Task: find the pressure at which the lattice parameter c of GeBi2Te2S2 (R3m) reaches 39.3324 Å, within 0.0300 Å. Calculations with rVV10 in the unnamed code. Runs are available only at 0, 0.5, 1 and 1.5 GPa.

At 0.5 GPa: 39.5418 Å.

The result is too high, and pressure usually shortens the lattice parameters. That points to 1.5 GPa, which was run next and gives 39.1223 Å.

From a linear fit to the last two runs, target near 1.00 GPa. Closest setting 1 GPa gives 39.3311 Å.

This is within the tolerance around the target of 39.3324 Å, so the search ends here after three runs.